## Matching a target volume per atom within crystals that contain barium

Among 8 crystals that contain barium, you look for a volume per atom of 35.6 Å³, with a tolerance of 0.4 Å³. The calculations run one by one in CP2K 2026.2 with PBE+D3(BJ). Here is the known mean atomic mass of each candidate.

```json
[
  {"candidate": "BaS", "structure": "rock salt", "mean atomic mass (u)": 84.70},
  {"candidate": "BaAlGa", "structure": "P-6m2", "mean atomic mass (u)": 78.01},
  {"candidate": "BaSrPb6", "structure": "Fm-3m", "mean atomic mass (u)": 183.52},
  {"candidate": "Ba2CaPbO", "structure": "P4/mmm", "mean atomic mass (u)": 107.59},
  {"candidate": "BaCdO2", "structure": "P4/mmm", "mean atomic mass (u)": 70.43},
  {"candidate": "BaSe", "structure": "rock salt", "mean atomic mass (u)": 108.15},
  {"candidate": "BaTe", "structure": "rock salt", "mean atomic mass (u)": 132.47},
  {"candidate": "BaMg2P2", "structure": "P-3m1", "mean atomic mass (u)": 49.58}
]
```

We pick candidates with a simple rule that holds for crystals that contain barium: a higher mean atomic mass usually comes with a larger volume per atom.

1. You start with Ba2CaPbO, which gives 30.4 Å³.
2. Too low, so you choose BaTe, whose mean atomic mass is higher at 132.47 u. The calculation gives 42.6 Å³.
3. Joining the last two results by a straight line, you expect the target at a mean atomic mass of about 118.19 u. You pick BaSe, at 108.15 u, and get 35.8 Å³.

The value is close enough to 35.6 Å³, so this crystal is the answer.